For AlInP2 (R3m), the pressure was sought at which the calculated minimum direct gap equals 1.674 eV within 0.007 eV. All runs used PBEsol in ABINIT. Runs are restricted to 0, 0.5, 1 and 2 GPa.

Starting at 0.5 GPa, the calculation yields 1.568 eV. A second run at 0 GPa is needed, since the first value lies below the target and says nothing about the direction. It returns 1.530 eV.

The linear estimate based on the last two runs is about 1.89 GPa. Running at the nearest available setting, 2 GPa, yields 1.676 eV. With this value inside the tolerance, the search is complete.